The uniaxial stress of Ta2GaC (P6_3/mmc) is to be brought to -2.185 GPa, within 0.200 GPa, by choosing the strain along [0001] under uniaxial stress. Each run is a PET-MAD-S 1.6 calculation in UPET. Restrict the search to -1, -0.5, +0.5 and +1 %, since these are the only settings at which runs can be carried out.

We start at +0.5 % and obtain 1.097 GPa.

At present the value is too high. It is known that more stretching needs more tensile stress, so the search moves to -1 %. This gives -2.047 GPa.

The result agrees with the target of -2.185 GPa within the tolerance, so no further runs are needed.